**A search over crystals that contain carbon for a chosen value of density**

The question is which of 15 crystals that contain carbon reaches a density of 14.022 g/cm³, within 0.400 g/cm³. We answer it by calculating one candidate after the other with rVV10 in Quantum ESPRESSO. We start from the mean atomic mass of the candidates, known in advance and given in the following table.

\begin{tabular}{lr}
\hline
candidate & mean atomic mass (u) \\
\hline
H3C4N (P-1) & 8.13 \\
Zr2HC (R-3m) & 48.87 \\
HfC (P6\_3/mmc) & 95.25 \\
HSeC2 (C2/c) & 26.00 \\
H5C4SNO4 (P-1) & 10.88 \\
AsH5C4SO4 (P-1) & 14.94 \\
SnH22C16Br6N2F2 (P-1) & 17.93 \\
H3C8N2O2 (P2\_1) & 10.61 \\
CaCdC2O6 (R-3) & 27.25 \\
CS2 (rutile) & 25.38 \\
Hf2HC (R-3m) & 92.50 \\
TiC (P6\_3/mmc) & 29.94 \\
H2C11OF4 (P-1) & 12.56 \\
TaC (rock salt) & 96.48 \\
SiC (wurtzite) & 20.05 \\
\hline
\end{tabular}

A useful guide comes from earlier results for crystals that contain carbon. Those with a higher mean atomic mass mostly have a higher density, so we pick candidates with this in mind. First we calculate Hf2HC and find 12.302 g/cm³. We fall short of the target, so the next candidate is TaC, with a higher mean atomic mass of 96.48 u. Its result is 14.074 g/cm³. The search is finished, since this crystal comes close enough to 14.022 g/cm³. It took two runs.